For KCl (rock salt), the entropy at 298 K should come to 41.3 J/(K·mol of atoms), within 0.3 J/(K·mol of atoms), and the task is to find the share of K replaced by Rb that does this. Calculations are made with PBEsol in VASP 6.6.1. The calculations can be set up at 0, 25, 50, 75 and 100 %, and at no other settings.

First run: at 50 %, the value is 45.0 J/(K·mol of atoms).

The result lies above the target, and the direction is not yet known. A run at 0 % gives 41.4 J/(K·mol of atoms).

The target of 41.3 J/(K·mol of atoms) is now met within the tolerance, so the search ends after two runs.